The target is a density of 6.4 g/cm³ within 0.1 g/cm³. Candidates are 8 crystals of two elements, calculated successively with r2SCAN+D3(BJ) in the unnamed plane-wave code. Known values of mean atomic mass for all candidates are given below.

| candidate | mean atomic mass (u) |
|---|---|
| Sb2S3 (Pnma) | 67.94 |
| SnS2 (R-3m) | 60.94 |
| HfAl2 (P6_3/mmc) | 77.48 |
| Ti2Al (P6_3/mmc) | 40.91 |
| As2Se3 (P2_1/c) | 77.35 |
| SO2 (Aea2) | 21.35 |
| GeO2 (P3_121) | 34.88 |
| ZnS (P6_3mc) | 48.72 |

Earlier results for crystals of two elements show that a higher mean atomic mass mostly goes with a higher density, which guides the choice. The calculation begins with SnS2 and yields 4.4 g/cm³. This is too low, so a crystal with a higher mean atomic mass follows: As2Se3 (77.35 u), giving 4.9 g/cm³. To raise the result, the next candidate has a higher mean atomic mass: HfAl2 at 77.48 u, yielding 7.6 g/cm³. The search ends without a match. The results so far and the guiding rule place the wanted mean atomic mass between 77.35 u and 77.48 u, but no untried candidate falls in this interval. The closest result is that of HfAl2, at 7.6 g/cm³.